# Setting the pressure to hit a target volume per atom for SnTe (rock salt)

I looked for the pressure at which SnTe (rock salt) has a volume per atom of 30.5 Å³, within 0.2 Å³. The runs used MACE-MPA-0 in MACE. Keep in mind that the settings are limited to 0, 1.5, 3 and 6 GPa.

The first run, at 0 GPa, gave 32.7 Å³.

The value so far is too high. We know that pressure lowers the volume per atom. So I tried 1.5 GPa next. It gives 31.5 Å³.

Drawing a straight line through the last two points gives about 2.7 GPa. The closest I could run was 3 GPa, which gave 30.5 Å³.

This lies within the tolerance of the target. The search took three runs.